At which biaxial strain in the (001) plane does the maximum zone-centre phonon frequency without LO shift of ZrHfO4 (Pc) reach 713.78 cm⁻¹, within 1.00 cm⁻¹? We answer this with PBEsol calculations in the unnamed code. The settings available for the runs are -1, -0.5, 0, +0.5 and +1 %, and no others.

First setting: 0 %. Result: 719.16 cm⁻¹. That is too high. One run does not show which way to go, so a second run follows at −1 %. It gives 730.47 cm⁻¹. Following a straight line through the two latest results, the target should lie near +0.48 %. The run at +0.5 %, the nearest setting, gives 713.11 cm⁻¹. This meets the target of 713.78 cm⁻¹ within the tolerance. The search is complete.

The table below lists all runs described above, in the order in which they were made.

```
strain (%)  max. phonon at Γ, no LO shift (cm⁻¹)
0                                         719.16
−1                                        730.47
0.5                                       713.11
```